I want to find the strain along [100] under uniaxial stress at which RbLiTa2O6 (Pmm2) has a volume per atom of 12.767 Å³, within 0.010 Å³. For this, I run optB88-vdW calculations in CP2K. The protocol allows runs at -1, 0, +1 and +2 % and at no other settings.

I start at +1 %. The result is 12.884 Å³.

The last run left the value too high. Given that stretching a crystal usually gives it more volume, the next setting should be 0 %. With it I get 12.820 Å³.

A straight line through the last two runs reaches the target at about -0.8 %. The nearest available setting is -1 %, which gives 12.768 Å³.

With this the target is met, and I close the search after three runs.